For CaSi2 (R-3m), I searched for the share of Si replaced by Ge that gives a mean nearest-neighbour distance of 2.698 Å within 0.005 Å, using calculations with PET-OMat-S in UPET. My calculations are limited to the settings 0, 37.5, 50, 87.5 and 100 %.

I started at 100 % and got 2.756 Å.

Since I had started at one end of the range and the result was too high, I could only move in one direction. I chose 50 % next, and it gave 2.700 Å.

That is close enough to the target of 2.698 Å, and the search ended after two runs.